### Finding the biaxial strain in the (001) plane that gives CuSe (Cmcm) the mean nearest-neighbour distance we want

We now use SIESTA and vdW-DF-C09 to find out at what biaxial strain in the (001) plane the mean nearest-neighbour distance of CuSe (Cmcm) comes to 2.355 Å, allowing a tolerance of 0.003 Å. Each calculation has to use one of the settings listed here: -1.6, -0.8, 0, +0.8 and +1.6 %.

A first run at 0 % returns 2.369 Å. With the value currently too high, we can use the fact that stretching a crystal usually moves its atoms apart. This points us to −0.8 %, which gives 2.356 Å. The result is close enough to the target value of 2.355 Å, so no further runs are needed.